# Which biaxial strain in the (001) plane gives Mn3Ga (Fm-3m) the wanted density

To find the biaxial strain in the (001) plane at which the density of Mn3Ga (Fm-3m) is 8.173 g/cm³, within 0.007 g/cm³, I ran a series of calculations with SevenNet-l3i5 in SevenNet 0.13.0. Runs are possible only at -1, -0.5, 0, +0.5 and +1 %, so that is the set of settings to choose from.

The first run, at 0 %, gave 8.117 g/cm³. Since the value was too low and stretching a crystal usually lowers its density, the sensible next step was -0.5 %. It gave 8.149 g/cm³.

A straight line through the last two runs reaches the target at about -0.88 %, and the nearest setting available is -1 %, which gave 8.173 g/cm³. Since this lies within the tolerance, the search was complete after three runs.